Finding a crystal with a chosen longitudinal speed of sound among crystals of space group Cm that contain arsenic

The question here is which of 15 crystals of space group Cm that contain arsenic has a longitudinal speed of sound of 5.09 km/s, within 0.10 km/s. The longitudinal speed of sound is calculated one candidate at a time with MACE-MPA-0 in MACE 0.3.16.

Previous calculations have established the volume per atom of each candidate. These values are collected here.

```
candidate    volume per atom (Å³)
Al8In2As5P5                 22.98
Tl3AsSeS2                   30.09
LaLuTaAsO8                  12.79
AlGa3InAs4N                 21.61
GaInAs2                     26.82
GaB5Sb5As                   19.33
B6Sb5As                     17.80
Al2Ga5InAs8                 24.28
Ga6Sb5As                    28.79
Ga3InAs4                    25.30
Al2Ga3AsP4                  21.35
In6Sb5As                    35.02
Al6Sb5As                    28.70
GaIn2As3                    27.75
AlGa2As3                    23.56
```

Since earlier results for crystals of space group Cm that contain arsenic show that a larger volume per atom mostly goes with a lower longitudinal speed of sound, the volume per atom serves as a guide in this search.

Starting with AlGa3InAs4N, we obtain a longitudinal speed of sound of 4.64 km/s. This is too low, so a crystal with a smaller volume per atom is next: GaB5Sb5As, whose volume per atom is 19.33 Å³. It gives 5.16 km/s. Since this is within the tolerance of the target, no further crystals need to be examined.